Goal: find the strain along the line at right angles to a shortest lattice vector under uniaxial stress at which ZrTeSe (single layer) has a mean nearest-neighbour distance of 2.7356 Å, give or take 0.0002 Å. Method: PBEsol in GPAW 26.7.0. For this check, the available settings are -1.6, -0.8, 0, +0.8 and +1.6 %, so the answer has to come from one of those.

The first calculation, at 0 %, gives 2.7349 Å. Stretching a crystal usually moves its atoms apart. Given that the value is too low, +0.8 % is the sensible next setting, and it gives 2.7350 Å.

Right direction, not far enough yet. Going on to +1.6 % gives 2.7355 Å. Good enough. The search ends here, after three runs in total.